Among 12 crystals that contain aluminium, one with a volume per atom of 25.8 Å³ (tolerance 0.7 Å³) is sought. Candidates are calculated one after the other with MACE-MPA-0+D3(BJ) in MACE 0.3.16. Known values of the mean atomic mass for the candidates are collected in this table.

| candidate | mean atomic mass (u) |
|---|---|
| AlGa3In2As6 (C222) | 76.28 |
| Al4Ga2In2Te3Se5 (Pm) | 78.42 |
| Sc3Al2Ga2InO12 (R3) | 31.75 |
| LaAlO3 (I4/mcm) | 42.78 |
| Al2Ga3InAs6 (Cm) | 68.96 |
| TaNbAl2O8 (P2) | 37.98 |
| BaZrAl2O6 (I-42m) | 37.85 |
| Al2In3As5 (Cm) | 77.30 |
| LaY3Al4O12 (Im-3m) | 35.28 |
| Al2Ag2SeS3 (C2) | 55.61 |
| Al2GaIn3N6 (P3m1) | 46.02 |
| Al4GaSb5 (R3m) | 78.65 |

The choice of candidates is guided by earlier results for crystals that contain aluminium, in which a higher mean atomic mass mostly came with a larger volume per atom.

A first calculation, for Al4Ga2In2Te3Se5, yields 28.0 Å³. The result lies above the target. We therefore move to a lower mean atomic mass and calculate AlGa3In2As6 (76.28 u), which yields 24.8 Å³. The result lies below the target. We therefore move to a higher mean atomic mass and calculate Al2In3As5 (77.30 u), which yields 26.0 Å³. This is the crystal that was looked for, so the search ends here.